The task is to find, among 13 crystals of the CdI2 type, one with a lattice parameter c of 5.332 Å, within 0.070 Å. Candidates are calculated one by one with r2SCAN+D3(BJ) in VASP 6.6.1. Each candidate's mean atomic mass is already available. The table shows it:

```
candidate,mean atomic mass (u)
BaI2,130
BaGe2,94
SnO2,50
RuSe2,86
NbS2,52
SiO2,20
HfO2,70
RuS2,55
VS2,38
IrTe2,149
HfSe2,112
TaS2,82
BiS2,91
```

Among crystals of the CdI2 type, those with a higher mean atomic mass mostly have a larger lattice parameter c. We use this trend to choose the next candidate.

First comes RuS2. The calculated lattice parameter c is 4.981 Å.

Below target. We move to a higher mean atomic mass and calculate HfO2, at 70 u. This gives 4.590 Å.

The result for HfO2 moved away from the target, against the rule of thumb. So the mean atomic mass is not all that counts. The search continues. Since the result is too low, the next choice is HfSe2, with a higher mean atomic mass of 112 u. The calculation gives 6.198 Å.

A straight line through the last two results puts the target at a mean atomic mass of about 89 u. Of the remaining candidates, BiS2 comes nearest, at 91 u. It gives 5.098 Å.

Drawing a straight line through the last two points gives a mean atomic mass near 95 u. BaGe2, at 94 u, is the nearest remaining choice. It yields 5.338 Å.

This crystal meets the target. No further candidates are needed.